At what strain along [010] under uniaxial stress does the minimum direct gap of BaSrHfSnO6 (Pmmm) reach 3.308 eV, within 0.010 eV? We answer this with calculations using LDA in SIESTA 5.4.2. The structures were not relaxed with the same method: that step was done earlier with r2SCAN. Only the following settings are available for runs: -1.6, -0.8, 0, +0.8 and +1.6 %.

The run at -0.8 % comes first and gives 3.401 eV. We are above the target and do not yet know in which direction the value falls, so a second run is made at -1.6 %. It yields 3.437 eV. The linear estimate from the last two runs is about +1.27 %. The nearest setting we can use is +1.6 %, and it yields 3.245 eV. If the value changes linearly, the target lies at about +0.55 %. So we take +0.8 %, the nearest setting, and find 3.304 eV. That is within the tolerance, and the search is complete.